We look for the strain along [010] under uniaxial stress that gives HfNbSi2Ge2 (C2) a volume per atom of 16.40 Å³, within 0.01 Å³. Each run is a PET-OMat-S calculation in UPET. You can run the calculation at -1, -0.5, 0, +0.5 and +1 %, but at no other setting.

We start at 0 %. The result is 16.30 Å³. The value so far is too low. Since stretching a crystal usually gives it more volume, we move to +1 %. It gives 16.40 Å³. We are close enough to 16.40 Å³ now, so we stop. In total we made two runs.